# Candidate search by band gap across crystals of space group P1

Question: which of 15 crystals of space group P1 has a band gap of 2.49 eV, within 0.10 eV? The band gap is calculated for one candidate at a time with PBE in VASP 6.6.1.

Known values of the volume per atom, from earlier calculations, are as follows.

| candidate | volume per atom (Å³) |
|---|---|
| Si2GeSn3O12 | 16.1 |
| ZrHf2SnSe8 | 23.9 |
| Al3In5O12 | 10.9 |
| In5BAs4P2 | 26.6 |
| Hf2Sn2TeSe4S3 | 34.5 |
| Si2Ge3SnN8 | 11.6 |
| HfW3O8 | 10.8 |
| Al5SbAsP3 | 23.0 |
| SiGeTeS3 | 27.6 |
| Zn3CdHg2S6 | 23.2 |
| Al3InAs2P2 | 23.4 |
| ScAl5WO12 | 9.8 |
| Hf2Sn2Te3Se4S | 37.2 |
| HfTiSi2N4O2 | 13.8 |
| WO3 | 16.3 |

As earlier results for crystals of space group P1 show, a larger volume per atom usually means a smaller band gap. Candidates are chosen with this in mind.

1. Al3InAs2P2 was calculated first and gives 1.52 eV.
2. Since the result falls short, HfTiSi2N4O2 is chosen for its smaller volume per atom of 13.8 Å³. Result: 2.47 eV.

Since this crystal fits, the search stops after two runs.